### The change in volume per atom of tin-doped crystals that contain molybdenum and the search for a target value

In this section I try to find which of 13 tin-doped crystals that contain molybdenum has a change in volume per atom of 1.81 % to within 0.07 %, calculating the change in volume per atom of one candidate after another with PET-OMAD-S in UPET 0.3.1. The table below gives the distance to the site's neighbours for each candidate, taken from earlier calculations.

```
candidate,crystal structure,defect,mean distance to neighbours (Å)
NbMoN2,P-6m2,"Sn-doped, cell of 36 atoms",2.31
Mo,bcc,"Sn-doped, cell of 32 atoms",2.78
TiMoN2,P-6m2,"Sn-doped, cell of 36 atoms",2.28
MoC,NiAs type,"Sn-doped, cell of 36 atoms",2.29
TiAl10Mo,R-3,"Sn-doped, cell of 48 atoms",2.87
TaAl5CuMo,P4/mmm,"Sn-doped, cell of 32 atoms",2.84
MoN,P6_3/mmc,"Sn-doped, cell of 32 atoms",2.26
TiAl6Mo,C2/m,"Sn-doped, cell of 24 atoms",2.86
Al8NiCuMo2,P4/mmm,"Sn-doped, cell of 24 atoms",2.88
TiNb2Mo4,Fmm2,"Sn-doped, cell of 28 atoms",3.00
Al5CuWMo,P4/mmm,"Sn-doped, cell of 32 atoms",2.86
MoP,WC type,"Sn-doped, cell of 36 atoms",2.59
W2MoN3,P-62c,"Sn-doped, cell of 36 atoms",2.37
```

Previous results for tin-doped crystals that contain molybdenum reveal a tendency for a larger distance to the site's neighbours to accompany a smaller change in volume per atom, and the candidates were chosen with this in mind. Starting with Sn-doped MoC, the change in volume per atom comes out as 1.53 %. Because the last result is too low, Sn-doped MoN was taken next, as its distance to the site's neighbours of 2.26 Å is smaller, and the calculation gives 1.79 %. This is close enough to the target of 1.81 %, so this crystal is the one that was sought, found after two runs.